Our goal was a strain normal to the plane of 0.696 %, within 0.200 %, for Ba3CaNb2O9 (P6_3/mmc). The question was which biaxial strain in the (0001) plane gave this, and we found out by calculation with SevenNet-l3i5 in SevenNet. We restricted ourselves to -2, -1, +1 and +2 %, because no calculations could be carried out at any other setting.

Our first run was at +1 %. It gave −0.812 %.

At this point the value was too low. We knew that a crystal that is stretched in a plane usually gets thinner across it, so we chose −2 % as the next setting, on the side that this pointed to. It gave 1.670 %.

A straight line through the last two runs reached the target at about −0.8 %. The nearest setting available was −1 %, which gave 0.834 %.

This was within the tolerance, so the search stopped here.